## Finding the uniaxial strain along z that gives W (bcc) a chosen energy above the undeformed crystal

We look for the uniaxial strain along z at which the energy above the undeformed crystal of W (bcc) reaches 3.1 meV/atom within 0.8 meV/atom, and answer this with r2SCAN calculations in the unnamed code. Calculations are possible at -3, -2.5, -2, -1.5, -1 and −0.5 % and at no intermediate or further settings.

Our first run uses −1.5 % and returns 6.3 meV/atom.

The current result is too high. It is known that the energy rises as the crystal is deformed further. The search accordingly steps to −0.5 %, where the value becomes 0.7 meV/atom.

Since the results at −1.5 % and −0.5 % bracket the target, the next run is at −1 %, between the two. It gives 2.8 meV/atom.

The value falls within the tolerance, and the search concludes here.